For TiV3Co4Si4 (Pm), we seek the strain along [100] under uniaxial stress giving a transverse strain of -0.35 %, with a tolerance of 0.04 %, from PBEsol calculations carried out in VASP. Calculations are available only at -1.6, -0.8, +0.8 and +1.6 %.

The calculation at -1.6 %, the starting point, gives 0.47 %. The value so far is too high. Since a crystal that is stretched in one direction usually shrinks across it, the next run used +0.8 %, which gave -0.23 %.

The change went the right way but fell short. Continuing to +1.6 % gives -0.45 %. The target of -0.35 % lies between the results for +0.8 % and +1.6 %, which are neighbouring settings, but neither is within the tolerance. The closer one is +1.6 %, with -0.45 %. Linear interpolation between the two reaches the target at about +1.24 %.

All runs are collected in the table below, in the order of execution.

| strain (%) | transverse strain (%) |
|---|---|
| -1.6 | 0.47 |
| 0.8 | -0.23 |
| 1.6 | -0.45 |